For SiGe (Pm), I searched for the biaxial strain in the (001) plane that brings the density to 3.82 g/cm³ ± 0.01 g/cm³. All runs used PET-OMAD-S in UPET. Only the settings -1, 0, +1 and +2 % are open to me for calculations.

At -1 %, the first result was 4.00 g/cm³. So far the result is too high. It is known that stretching a crystal usually lowers its density. On that basis I continued with +1 %, which gave 3.88 g/cm³. The linear estimate from the two latest runs is +2.0 %. Taking the nearest setting, +2 %, I obtained 3.82 g/cm³. The result lies within the tolerance of the target, so no further runs are needed.